Problem: at which thickness of a film with (11-20) faces does the density of states near the Fermi level of TiW2CN2 (P-6m2) reach 0.51 states/eV per atom, to within 0.01 states/eV per atom? We answer this with PBEsol calculations in SIESTA. Keep in mind that calculations are available only at 4.3, 5.7, 7.2 and 8.6 Å, so the answer has to be one of these settings.

A first run at 7.2 Å gives 0.55 states/eV per atom. This is too high, and one run does not tell us which way to go. A second run at 5.7 Å gives 0.67 states/eV per atom. Moving away from the target tells us to reverse. A run at 8.6 Å yields 0.51 states/eV per atom. The result lies within the tolerance, and we are done.